Goal: find the share of Ti replaced by Mo that gives Ti2CN (R-3m) a lattice parameter c of 14.74 Å, to within 0.01 Å. Method: PBEsol in VASP 6.6.1. The available settings are 0, 7.14, 12.5 and 25 %. No other values can be run.

First run: 7.14 %. Result: 14.77 Å. This is too high. One run does not show which way to go. So a second run is made at 12.5 %. It gives 14.79 Å. The change was in the wrong direction. We switch sides and run at 0 %. It gives 14.74 Å. The tolerance is met, and no further run is needed.